Using r2SCAN in the unnamed plane-wave code, we go through 12 crystals of space group R3m one by one, looking for a formation energy of -0.3349 eV/atom within 0.0400 eV/atom.

The mean atomic mass of each candidate is known beforehand and is shown below.

| candidate | mean atomic mass (u) |
|---|---|
| HgSiSnO | 91 |
| Al5Sb3P2 | 56 |
| CuAg3SO | 73 |
| In2B2SbAsN2 | 59 |
| Ga5Sb3P2 | 78 |
| AlN | 20 |
| TiWSiC | 68 |
| MgZnSe2 | 62 |
| ZrTiSi | 56 |
| In5Sb3P2 | 100 |
| ZrAlCN | 36 |
| Zn3CdSe2S2 | 66 |

Earlier results for crystals of space group R3m show that those with a higher mean atomic mass mostly have a higher formation energy, which helps choose where to look next. To start, we calculate Ga5Sb3P2 and get -0.2644 eV/atom. The value lies above the target, and CuAg3SO, whose mean atomic mass of 73 u is lower, is tried next. The result is -0.1997 eV/atom. The step to CuAg3SO went against expectations and away from the target. The mean atomic mass alone does not decide the outcome, and we continue from here. Being too high, this points towards a lower mean atomic mass. The candidate Zn3CdSe2S2, with a mean atomic mass of 66 u, gives -0.8677 eV/atom. A linear estimate based on the last two results gives a mean atomic mass of roughly 72 u. Among those left, TiWSiC is closest at 68 u. Its result is -0.3614 eV/atom. With that, the crystal we were after is found, after four runs.